## Selection by net spin moment per atom among films with (11-20) faces

Among 12 films with (11-20) faces, the one with a net spin moment per atom of 1.41 μB, within 0.06 μB, is sought. Candidates are calculated one after another with PBE, using VASP 6.6.1. The table below lists the mean nearest-neighbour distance of each candidate as obtained in earlier calculations.

```
candidate       crystal structure   film  mean nearest-neighbour distance (Å)
CrSb(11-20)             NiAs type  6.0 Å                                2.694
FeNi(11-20)               WC type  6.3 Å                                2.442
EuGe2(11-20)               P6/mmm  6.6 Å                                2.778
FeCuSe2(11-20)               P3m1  5.9 Å                                2.333
MnFeSe2(11-20)              P-3m1  3.8 Å                                2.514
MnZnTeO(11-20)               P3m1  7.8 Å                                2.126
PrCuO2(11-20)                R-3m  3.7 Å                                1.905
MnCuSe2(11-20)               R-3m  3.7 Å                                2.326
Co2Pd(11-20)            CdI2 type  3.9 Å                                2.404
MnCdTe2(11-20)              P-3m1  4.2 Å                                2.875
EuCuO2(11-20)                R-3m  3.7 Å                                1.895
MnFeTe2(11-20)              P-3m1  8.3 Å                                2.630
```

Previous results for films with (11-20) faces show mean nearest-neighbour distance and net spin moment per atom rising together in most cases, those with a larger mean nearest-neighbour distance having a larger net spin moment per atom. This was used to direct the search.

PrCuO2(11-20) is calculated first and gives 0.50 μB. To raise the result, a candidate with a larger mean nearest-neighbour distance is selected: FeNi(11-20) (2.442 Å), giving 1.76 μB. A linear estimate based on the two most recent results suggests a mean nearest-neighbour distance near 2.293 Å. Calculated next is MnCuSe2(11-20), the nearest remaining at 2.326 Å, giving 1.00 μB. By a straight line through the last two points, the target corresponds to a mean nearest-neighbour distance of about 2.389 Å. Co2Pd(11-20), with 2.404 Å, is the closest of the remaining crystals and gives 1.38 μB. As the result lies within the tolerance, the search ended with this crystal.